Among 10 crystals of three elements, which one has a minimum direct gap of 5.10 eV, within 0.20 eV? optB88-vdW calculations in Quantum ESPRESSO 7.5 are run for one candidate at a time. The calculations use structures relaxed beforehand with PBEsol.

Known mean atomic mass for each candidate:

```
candidate,mean atomic mass (u)
Al3GaO6 (R3),24.7
ScInN2 (P3m1),46.9
Sc2GaN3 (P-3m1),33.6
GaIn3O6 (R3),51.0
CdSn4S5 (I4),74.8
ZrHfO4 (P-4m2),55.6
Cs2SiF6 (Fm-3m),45.3
Li5BrCl4 (Immm),25.6
Y3ScO6 (R3),40.8
ZnCO3 (R-3c),25.1
```

For crystals of three elements, earlier results indicate that the minimum direct gap is mostly smaller where the mean atomic mass is higher. The search uses this to decide which candidate to try.

Sc2GaN3 is calculated first. It gives 2.03 eV. Too low. Next is a crystal with a lower mean atomic mass, Al3GaO6 at 24.7 u. Result: 5.03 eV. Al3GaO6 gives 5.03 eV, which meets the target. Total: two runs.